We wish to determine the biaxial strain in the (11-20) plane for which CdSnO3 (R32) has a band gap of 0.48 eV, allowing a tolerance of 0.01 eV. Each trial is a calculation with PBEsol, carried out in GPAW 26.7.0. Only the settings -1.6, -0.8, 0, +0.8 and +1.6 % may be used for runs. Intermediate values are not accessible.

The first run, at 0 %, gives 0.45 eV. This value is too low. One run alone cannot show which way to go, so we next calculate at +1.6 %, with the result 0.38 eV. Drawing a straight line through the two most recent points, we expect the target at roughly -0.69 %. The closest setting we can use is -0.8 %. It gives 0.48 eV. This value is close enough to 0.48 eV, and the search is complete after three runs.